The question addressed here is which biaxial strain in the (010) plane brings the density of TiMo3Se4S4 (Pmm2) to 5.422 g/cm³, to within 0.010 g/cm³, and it is answered by a series of rev-vdW-DF2 calculations with VASP 6.6.1. Within the present set of calculations, the setting can take only the values 0, +1, +2 and +3 %, and values in between are not accessible.

Starting at 0 %, we obtain 5.582 g/cm³. As the current result is too high and stretching a crystal usually lowers its density, the search continues on the side this indicates, with +2 %. That run gives 5.415 g/cm³. The target of 5.422 g/cm³ is thus met within the tolerance, which concludes the search.